Aim: find which of 15 crystals that contain nitrogen has a band gap of 1.0 eV, within 0.2 eV. The band gap is calculated with r2SCAN in VASP 6.6.1, one candidate at a time. The volume per atom of every candidate is known from earlier calculations:

```
candidate    structure  volume per atom (Å³)
Ga3AlN4           Cmm2                  11.2
ScAl3N4             P1                  11.2
H4NF            P6_3mc                  10.0
GdN               P4mm                  13.8
ScAl3N4           Imm2                  10.7
Sr2MoNO6          I4/m                  12.2
GaN        zinc blende                  11.4
GaAl3N4           Pmm2                  10.7
Al2BN3            P3m1                   9.0
GdN               I4mm                  15.4
Al4Sb3N             Pm                  23.4
Ga3AlN4             Pm                  11.2
Ga3Sb2N           P3m1                  22.9
Y2AlN3          I4/mmm                  13.0
Y3AlN4              Pm                  15.7
```

For crystals that contain nitrogen, earlier results link volume per atom and band gap. A larger volume per atom mostly comes with a smaller band gap. The choice below follows this.

The search starts with ScAl3N4 (Imm2). Result: 3.1 eV.

The last result is too high, so the search moves to a larger volume per atom. GdN (I4mm) (15.4 Å³) gives 0.0 eV.

A straight line through the last two results puts the target at a volume per atom of about 13.9 Å³. Closest among those left is GdN (P4mm) (13.8 Å³), which gives 0.0 eV.

This is too low. The next choice is GaN, whose volume per atom is smaller, at 11.4 Å³. It gives 2.1 eV.

A straight line through the last two results puts the target at a volume per atom of about 12.7 Å³. Of the candidates left, Y2AlN3 comes nearest with 13.0 Å³, and it gives 0.9 eV.

This crystal meets the target. The search is complete.